### Finding the biaxial strain in the (0001) plane that brings ZnSe (P6_3mc) to a chosen mean nearest-neighbour distance

To find where the mean nearest-neighbour distance of ZnSe (P6_3mc) comes to 2.440 Å, within 0.001 Å, we vary the biaxial strain in the (0001) plane and calculate each setting with PBEsol in VASP. We can compute the crystal only at 0, +1.2, +2.4 and +3.6 %.

We start at +1.2 % and obtain 2.447 Å.

So far the result is too high, and physics points the way: stretching a crystal usually moves its atoms apart. The search therefore tries 0 % and obtains 2.440 Å. This one is within the tolerance, and the search finishes.